For Tb2BiO2 (I4/mmm), which biaxial strain in the (100) plane gives a mean nearest-neighbour distance of 2.4769 Å? A result within 0.0020 Å counts. We find out with PET-OMat-S in UPET. Keep the available settings in mind. They are -3, -1.5, 0, +1.5 and +3 %, and nothing in between.

The first try is at 0 %, and it gives 2.5167 Å. The last value was too high. Since stretching a crystal usually moves its atoms apart, the right move is toward -3 %. The result there is 2.4762 Å. That is within the tolerance, so the search stops here.